Candidates: 9 crystals that contain oxygen. Wanted: a band gap of 1.582 eV, allowing 0.070 eV. Each is calculated in turn with LDA in GPAW 26.7.0. Structures were relaxed beforehand with PBE.

Before starting, the mean atomic mass of each crystal is available, as follows.

```
candidate       structure  mean atomic mass (u)
GeO2               P3_221                 34.88
In3Ag5O4             C2/m                 78.98
Ba2TaBiO6            Pmm2                 76.06
Sc2Al3GaIn2O12         R3                 33.11
Ba3Hf2SnO9         P4/mmm                 68.78
SrTiSnPbO6          F-43m                 55.74
Na3LiH8Cl4O4         C2/m                 14.49
Ba2TiSnO6           Fm-3m                 53.72
Zr2TiPb3O9           P3m1                 66.39
```

Earlier results for crystals that contain oxygen show that those with a higher mean atomic mass mostly have a smaller band gap. Used this to choose the next candidate.

Started with Na3LiH8Cl4O4. Its band gap comes out at 4.684 eV.

Too high, so next a crystal with a higher mean atomic mass: Ba3Hf2SnO9 (mean atomic mass 68.78 u), which gives 2.215 eV.

Since the last result is too high, tried In3Ag5O4 (a higher mean atomic mass, 78.98 u) and got 0.000 eV.

From a linear estimate the target should lie at a mean atomic mass of about 71.69 u. The nearest candidate still untried is Ba2TaBiO6, at 76.06 u, which gives 1.940 eV.

Nothing found after four runs. The results and the guiding rule place the wanted mean atomic mass between 76.06 u and 78.98 u. No candidate left untried lies there. Nearest was Ba2TaBiO6, with 1.940 eV.